# Finding the thickness of a film with (100) faces that gives Fe2As (P4/nmm) a chosen net spin moment per atom

The task is to find the thickness of a film with (100) faces at which Fe2As (P4/nmm) has a net spin moment per atom of 1.43 μB, within 0.01 μB, using PBE in GPAW 26.7.0. Calculations are available only at 3.7, 5.5, 7.3 and 9.2 Å.

The first run, at 3.7 Å, gives 1.62 μB. At the first setting, which lies at one end of those available, the value is too high. It follows that the next candidate is 7.3 Å. This run gives 1.59 μB.

Since the last step fell short, the search moves on to 9.2 Å, which gives 1.43 μB. That is close enough to 1.43 μB. The search needed three runs in all.

For reference, the runs are listed below in the order they were made.

```
thickness (Å)  net moment per atom (μB)
3.7                                1.62
7.3                                1.59
9.2                                1.43
```